Selecting among crystals that contain magnesium by their products of resistivity and mean free path

Using the unnamed code at the r2SCAN level, I search 13 crystals that contain magnesium for a product of resistivity and mean free path of 24.17 ×10⁻¹⁶ Ω m², with a tolerance of 0.70 ×10⁻¹⁶ Ω m², calculating one candidate at a time.

The table gives the volume per atom of every candidate, as obtained in earlier calculations.

| candidate | volume per atom (Å³) |
|---|---|
| MgPd3 (I4/mmm) | 15.2 |
| SrMg3 (Fm-3m) | 28.4 |
| MgAuSn (half-Heusler) | 22.3 |
| Y3Mg2In (P-3m1) | 27.0 |
| MgRu (WC type) | 15.1 |
| BaMgIn3 (I-4m2) | 29.5 |
| Y3Mg2Zn (P-3m1) | 25.9 |
| MgGa3Pt (I4mm) | 17.7 |
| MgAuSn (P6_3mc) | 22.3 |
| Mg2Ni3B (R-3m) | 11.5 |
| MgB2 (P6/mmm) | 9.5 |
| MgZnSn (half-Heusler) | 21.6 |
| MgRh (CsCl type) | 14.8 |

Among crystals that contain magnesium, a larger volume per atom has mostly gone with a larger product of resistivity and mean free path in earlier results, and I rely on this to choose among the candidates.

The first candidate is SrMg3, for which I obtain 17.02 ×10⁻¹⁶ Ω m². The value lies below the target, so I select BaMgIn3, with a larger volume per atom of 29.5 Å³. I find 24.05 ×10⁻¹⁶ Ω m². This crystal is the one sought, as its value is close enough to 24.17 ×10⁻¹⁶ Ω m² to meet the tolerance.